Calculations with B1WC in VASP were used to find the biaxial strain in the (001) plane that brought the density of Si (Ia-3) to 2.67 g/cm³, within 0.01 g/cm³. The runs were limited to -2.4, -1.6, -0.8 and 0 %. No other settings were possible.

Started at 0 %. Result: 2.61 g/cm³.

Since the value was too low and stretching a crystal usually lowers its density, the setting was moved to −0.8 %. That run gave 2.64 g/cm³.

Fitting a straight line to the last two runs gave about −1.60 %. The closest setting on hand, −1.6 %, was run next and gave 2.67 g/cm³.

This result was close enough to the target of 2.67 g/cm³, within the tolerance, and the search was finished.